Setting the strain along [1-100] under uniaxial stress to match a wanted transverse strain for HfPt2Se6 (P-3m1)

The question here is at which strain along [1-100] under uniaxial stress the transverse strain of HfPt2Se6 (P-3m1) reaches -0.144 %, within 0.030 %. We answer it with PBE+D3(BJ) calculations in GPAW. Calculations are possible at -1, -0.5, +0.5 and +1 %, and at no other settings.

We start at -1 % and get 0.332 %.

The result so far is too high. Since a crystal that is stretched in one direction usually shrinks across it, the next run moves to -0.5 %, which gives 0.168 %.

A linear estimate from the last two runs suggests +0.45 %. The nearest setting on offer is +0.5 %, and it gives -0.149 %.

This is within the tolerance of the target, so the search stops here.